At which biaxial strain in the (0001) plane does Al3InO6 (R3) reach a volume per atom of 9.614 Å³, within 0.030 Å³? We settle this with PBEsol calculations done in VASP. Only the settings -2, -1, 0, +1 and +2 % are available for runs.

The search begins at 0 %, with a result of 9.478 Å³. Our current value was too low. Physics helps here: stretching a crystal usually gives it more volume. That fixes the side of the next setting, +2 %, and the run there gave 9.741 Å³.

A straight line through the last two runs reaches the target at about +1.0 %. The nearest setting available is +1 %, and it gives 9.609 Å³. The value is within the tolerance, and we stopped the search at this point, after three runs in total.